# Finding the pressure at which NbGa3 (I4/mmm) reaches a target lattice parameter a

For NbGa3 (I4/mmm), the aim is to find the pressure at which the lattice parameter a comes to 3.765 Å, within 0.007 Å, using MACE-MPA-0 calculations in MACE. Only the settings 0, 5, 10 and 15 GPa were available for the runs.

The first run, at 0 GPa, gives 3.784 Å.

It is known that pressure usually shortens the lattice parameters. With the present value too high, the next run therefore uses 5 GPa, which yields 3.750 Å.

No setting reaches the target. The neighbouring settings 0 GPa and 5 GPa give results on either side of 3.765 Å, but neither lies within the tolerance. The closer of the two is 5 GPa, with 3.750 Å. A straight line between the two results reaches the target at about 2.8 GPa.